Which of 10 crystals with the antifluorite structure has a shear modulus of 20.89 GPa, within 2.00 GPa? The shear modulus is calculated with PBE in GPAW, one candidate at a time. The formation energy of the candidates, from earlier calculations, is as follows.

```
candidate  formation energy (eV/atom)
Co2P                           −0.556
Ti2Ni                           0.041
Cu2S                           −0.051
Ti2Co                          −0.047
Mg2Pt                          −0.610
Ga2Pt                          −0.585
Al2Cu                          −0.181
Al2Pt                          −0.862
In2Pt                          −0.477
Ga2Au                          −0.264
```

The choice is guided by earlier results for crystals with the antifluorite structure, in which a higher formation energy mostly comes with a lower shear modulus. For the first candidate, Co2P, the calculation gives 112.00 GPa. To bring the value down, we pick a crystal whose formation energy is higher: Ti2Ni, at 0.041 eV/atom. The result is 13.62 GPa. A straight line through the last two results puts the target at a formation energy of about −0.003 eV/atom. Among the remaining candidates, Ti2Co comes nearest, with −0.047 eV/atom, and gives 14.49 GPa. Too low. A lower formation energy should help, so the next candidate is Cu2S, with a formation energy of −0.051 eV/atom. It gives 20.33 GPa. No further crystals need to be checked, since this one is within the tolerance of the target.